I looked for the share of Sr replaced by Pb at which SrTe (rock salt) has a mean nearest-neighbour distance of 3.2189 Å, allowing 0.0040 Å either way, and used PBEsol in Quantum ESPRESSO for every run. The available settings are 0, 25, 50, 75 and 100 %. No runs are possible between or beyond these values.

I started at 0 %, which gave 3.3033 Å. My first run used a setting at one end of the available range, and its value was already too high. That left only the settings on one side, so I ran 50 % next, which gave 3.2611 Å. A linear estimate from the last two runs points to about 100 %. I used 100 %, the closest available setting, and it gave 3.2173 Å. Since this lies within the tolerance, no further runs were needed. The search took three runs in total.